**A crystal with a chosen minimum direct gap among crystals that contain cadmium**

There are 11 crystals that contain cadmium to choose from. We want one with a minimum direct gap of 1.45 eV, give or take 0.09 eV. We calculate one candidate at a time with HSE06 in VASP 6.6.1. The crystal structures were relaxed with r2SCAN before these calculations. For each candidate, the mean atomic mass is known in advance. The values are listed here.

| candidate | mean atomic mass (u) |
|---|---|
| CdCu4HgSn2Te8 (Amm2) | 114.1 |
| MgCdSnS3 (P3m1) | 58.6 |
| Cd2As2O7 (C2/m) | 44.2 |
| CdSe (wurtzite) | 95.7 |
| CdCu2SnTe4 (Ama2) | 108.6 |
| CaCdO2 (P4/mmm) | 46.1 |
| CdHg2Se2S (Imm2) | 117.3 |
| Cd3Se2S (P-3m1) | 87.9 |
| HgCdTe2 (R3m) | 142.1 |
| Cd8Se5S3 (C2/m) | 86.9 |
| HgCdSe2 (Cm) | 117.7 |

I used a trend from earlier results for crystals that contain cadmium. In these, a higher mean atomic mass mostly comes with a smaller minimum direct gap. The search begins with CdCu2SnTe4. Its minimum direct gap is 0.45 eV. This is too low. So we pick a crystal with a lower mean atomic mass: Cd8Se5S3, with 86.9 u. It gives 0.59 eV. That value is too low. We move to a lower mean atomic mass and take MgCdSnS3, whose mean atomic mass is 58.6 u. The result is 1.78 eV. The search ends here without a match. From the results so far and the search rule, the wanted crystal should have a mean atomic mass between 58.6 u and 86.9 u. None of the untried candidates has a mean atomic mass in this range. The closest result was that of MgCdSnS3, with 1.78 eV.